Finding the pressure that gives HfTiO4 (P-4m2) a chosen mean nearest-neighbour distance

Suppose we need the mean nearest-neighbour distance of HfTiO4 (P-4m2) to be 1.9747 Å, within 0.0004 Å. We find the pressure that achieves this by calculating with PBEsol in Quantum ESPRESSO 7.5 at one setting after another. Keep in mind that the search is limited to the settings 0, 3, 6, 9 and 12 GPa, because runs can only be carried out at these.

Our first calculation is at 12 GPa. The result is 1.9716 Å.

The result so far is too low. Since pressure usually brings the atoms closer together, the next setting should lie on the side that corrects this, so we ran 9 GPa, which gave 1.9738 Å.

Since the last step helped but did not reach the target, we take 6 GPa, further along, and get 1.9759 Å.

Here the search stops without success. Settings 6 GPa and 9 GPa sit next to each other, and their results fall on either side of 1.9747 Å, but neither is close enough. The nearer one is 9 GPa, which gave 1.9738 Å. Drawing a straight line between the two results puts the target at roughly 7.7 GPa.